I searched for the pressure that gives BaO (NiAs type) a lattice parameter c of 6.29 Å, accepting a deviation of 0.01 Å. All runs used LDA with SIESTA 5.4.2. No settings other than 0, 4, 8, 12 and 16 GPa can be used for the runs.

At 0 GPa, the calculation gives 6.49 Å.
At this point the result is too high. It is known that pressure usually shortens the lattice parameters, so the search moves to 8 GPa. This gives 6.35 Å.
A straight line through the last two runs reaches the target at about 11.4 GPa. The nearest available setting is 12 GPa, which gave 6.30 Å.
With the result inside the tolerance, the search stops at this point.